### Screening films with (010) faces that contain nickel by work function

I wanted to find, among 12 films with (010) faces that contain nickel, one with a work function of 4.598 eV give or take 0.030 eV. Each candidate was calculated in turn with PBEsol in VASP 6.6.1.

From earlier calculations I already had the mean nearest-neighbour distance of each candidate:

| candidate | crystal structure | film | mean nearest-neighbour distance (Å) |
|---|---|---|---|
| NiPdSiGe(010) | Pmc2_1 | 17.8 Å | 2.356 |
| TiAl2CoNi2(010) | Amm2 | 8.1 Å | 2.351 |
| FeCo2NiB4(010) | – | 8 Å, Ni at the surface | 1.906 |
| Al2CoNi(010) | Pmc2_1 | 14.8 Å | 2.350 |
| NiSi2P3(010) | – | 11 Å, P at the surface | 2.237 |
| Al3CoNiPt(010) | Amm2 | 8.2 Å | 2.460 |
| NiPtSi2(010) | Pmn2_1 | 10.7 Å | 2.329 |
| Ti2Ni2SiGe(010) | P2_1/m | 3.7 Å | 2.345 |
| CoNiSiGe(010) | Pmc2_1 | 5.8 Å | 2.244 |
| Ni2CuSn(010) | Ama2 | 9.2 Å | 2.484 |
| Ni2Si(010) | Pnma | 7.4 Å | 2.283 |
| ZnNiS4(010) | P2_1/c | 5.7 Å | 2.176 |

Earlier results for films with (010) faces that contain nickel suggest that the work function is mostly smaller when the mean nearest-neighbour distance is larger. That guided my choice.

The first candidate is ZnNiS4(010), and its work function comes out as 5.091 eV. Since the value is too high, the next choice is NiPdSiGe(010), whose mean nearest-neighbour distance is larger at 2.356 Å. The result is 4.333 eV. A linear estimate from the last two results gives a mean nearest-neighbour distance of roughly 2.293 Å, so I went with Ni2Si(010) (2.283 Å), the closest left, and got 5.043 eV. The straight line through the last two points hits the target around a mean nearest-neighbour distance of 2.329 Å. NiPtSi2(010) is closest among the rest, with 2.329 Å, and gives 4.932 eV. With the value too high, the next candidate is TiAl2CoNi2(010), with a larger mean nearest-neighbour distance (2.351 Å). It yields 4.592 eV. This is the one, and the search ends here.